Problem: at which biaxial strain in the (11-20) plane does the band gap of Li2NbBiO6 (R-3) reach 3.114 eV, within 0.010 eV? We answer this with calculations using HSE06@PBE in GPAW. All crystal structures had been optimized with PBEsol before the calculations. The calculations are limited to the settings -3, -2, -1 and 0 %.

At -3 %, the calculation gives 3.204 eV. The first setting lies at the end of the range. Its value is too high. So the search continues on the one side that is left, with -1 %. This gives 3.109 eV. The result agrees with the target 3.114 eV within the tolerance. We stop after two runs.